Using PBEsol in GPAW, the density of states near the Fermi level was calculated for one candidate at a time, to find which of 12 films that contain rhenium reaches 0.711 states/eV per atom, within 0.010 states/eV per atom.

For reference, here is the mean nearest-neighbour distance of every candidate, taken from previous calculations.

```json
[
  {"candidate": "NbReGe4(100)", "crystal structure": "C2/m", "film": "12.4 Å", "mean nearest-neighbour distance (Å)": 2.635},
  {"candidate": "ReW2Mo4(0001)", "crystal structure": "–", "film": "13 Å, Re at the surface", "mean nearest-neighbour distance (Å)": 2.604},
  {"candidate": "Re2Te3Se(001)", "crystal structure": "–", "film": "13 Å, Se at the surface", "mean nearest-neighbour distance (Å)": 2.561},
  {"candidate": "ReB2(10-10)", "crystal structure": "P6_3/mmc", "film": "5.0 Å", "mean nearest-neighbour distance (Å)": 1.864},
  {"candidate": "ReMoTe2S2(110)", "crystal structure": "Imm2", "film": "5.0 Å", "mean nearest-neighbour distance (Å)": 2.450},
  {"candidate": "VReW(001)", "crystal structure": "–", "film": "13 Å, Re at the surface", "mean nearest-neighbour distance (Å)": 2.543},
  {"candidate": "TaReW(001)", "crystal structure": "–", "film": "14 Å, Re at the surface", "mean nearest-neighbour distance (Å)": 2.661},
  {"candidate": "ReW4(0001)", "crystal structure": "R-3m", "film": "9.1 Å", "mean nearest-neighbour distance (Å)": 2.567},
  {"candidate": "Re2Si(110)", "crystal structure": "I4/mmm", "film": "10.3 Å", "mean nearest-neighbour distance (Å)": 2.514},
  {"candidate": "Re2SiGe(100)", "crystal structure": "P2_1", "film": "9.6 Å", "mean nearest-neighbour distance (Å)": 2.463},
  {"candidate": "Re2W5(110)", "crystal structure": "C2/m", "film": "12.9 Å", "mean nearest-neighbour distance (Å)": 2.636},
  {"candidate": "VReB4(11-20)", "crystal structure": "P-6m2", "film": "7.1 Å", "mean nearest-neighbour distance (Å)": 1.860}
]
```

For films that contain rhenium, previous calculations suggest a simple rule: where the mean nearest-neighbour distance is larger, the density of states near the Fermi level is mostly higher. The next candidate is picked accordingly.

The first candidate is Re2Si(110), whose density of states near the Fermi level comes out at 0.633 states/eV per atom. Below the target, so the search turns to a larger mean nearest-neighbour distance. For Re2W5(110), with a mean nearest-neighbour distance of 2.636 Å, the result is 0.871 states/eV per atom. The last two results, joined by a straight line, suggest a mean nearest-neighbour distance of about 2.554 Å. The nearest candidate still available is Re2Te3Se(001) at 2.561 Å. It gives 0.706 states/eV per atom. This crystal meets the target of 0.711 states/eV per atom and is the one we wanted. The search took three runs.